Solution: choosing the pressure that gives KPb2PCl2 (P-6m2) its wanted density

Problem: at which pressure does the density of KPb2PCl2 (P-6m2) reach 5.30 g/cm³, within 0.05 g/cm³? Calculations with PBE+D3(BJ) in SIESTA answer this. Only the following settings are available: 0, 2, 4, 6 and 8 GPa.

To begin, 4 GPa is tried, giving 5.86 g/cm³. Next step: 0 GPa, chosen because the value is too high and pressure raises the density. This run gives 5.33 g/cm³. With 5.33 g/cm³ at 0 GPa, the target of 5.30 g/cm³ is met after two runs.